Finding the pressure that gives In2Ag (I4/mmm) a target volume per atom

The task was to determine at which pressure In2Ag (I4/mmm) has a volume per atom of 22.94 Å³ to within 0.04 Å³. I answered it with PBE runs in GPAW. Only the settings 0, 0.5, 1, 1.5 and 2 GPa are open to me for calculations.

I began with a run at 2 GPa, which gave 22.30 Å³. The last value was too low. Because pressure lowers the volume per atom, I chose 1 GPa for the next run, and it gave 22.70 Å³. From a straight line through the last two runs I expected the target near 0.40 GPa. The run at 0.5 GPa, the nearest setting, gave 22.93 Å³. The result lies within the tolerance of the target, so no further runs are needed.